Let us find, among 10 films that contain cobalt, one whose density of states near the Fermi level is 0.45 states/eV per atom within 0.03 states/eV per atom. We calculate the candidates one by one with PBEsol in VASP 6.6.1. For each candidate, the mean nearest-neighbour distance is known from earlier calculations and is shown in the table.

```
candidate        crystal structure                    film  mean nearest-neighbour distance (Å)
CoNiRu(010)                   Pmm2                   8.9 Å                                2.431
Co2PtSi6(001)                 Immm                  11.4 Å                                2.295
CoNi2Si6(11-20)              P-3m1                   7.6 Å                                2.298
FeCoNiPt(110)                 Pmm2                   4.2 Å                                2.424
CoW2B2(100)                   Immm                   6.3 Å                                2.023
CoCu3Ag(010)                  Imm2                   5.4 Å                                2.500
HfCo(110)                        –  9 Å, Hf at the surface                                2.562
ZrCoNiSi2(100)               I-4m2                   5.6 Å                                2.318
CoNiPt2(110)                  Pmmm                   8.6 Å                                2.557
Co6Ir(100)                    C2/m                   8.2 Å                                2.405
```

To choose the next candidate, we use a trend from earlier results for films that contain cobalt: where the mean nearest-neighbour distance is larger, the density of states near the Fermi level is mostly higher too.

1. First up is CoNiRu(010), with a result of 1.49 states/eV per atom.
2. That's above the target. Next is Co2PtSi6(001), whose mean nearest-neighbour distance is smaller at 2.295 Å, and it gives 0.46 states/eV per atom.

So this crystal is the one we were looking for.